**Selecting crystals that contain cadmium by their minimum direct gap**

The aim was to find which of 9 crystals that contain cadmium has a minimum direct gap of 1.625 eV, within 0.050 eV. Candidates were calculated one after another using PBE in SIESTA 5.4.2. The table below gives the known mean atomic mass for each candidate.

```
candidate          mean atomic mass (u)
InCdS2Br (C2/m)                    74.3
Be3CdO4 (Amm2)                     25.4
Mg2Cd2HgS5 (P3m1)                  63.4
MgCd3SeS3 (Pm)                     67.1
Mg2Cd4SeS5 (P3m1)                  61.5
MgCd2SnO4 (Pmm2)                   54.0
MgZn2CdS4 (Pm)                     49.5
MgCd2HgTe4 (Cm)                   120.0
ZnCdHgS3 (P3m1)                    79.1
```

In earlier results for crystals that contain cadmium, crystals whose mean atomic mass is higher mostly have a smaller minimum direct gap. We rely on this trend when selecting candidates.

The first calculation, for Be3CdO4, gave 2.212 eV. Since the value was above the target, we chose a crystal with a higher mean atomic mass. The choice was MgCd2SnO4, at 54.0 u, which gave 1.723 eV. A straight line through the last two results puts the target at a mean atomic mass of about 59.7 u. Of the remaining candidates, Mg2Cd4SeS5 comes nearest, at 61.5 u, and it gave 1.600 eV. It is therefore the crystal that was looked for. The search required three runs.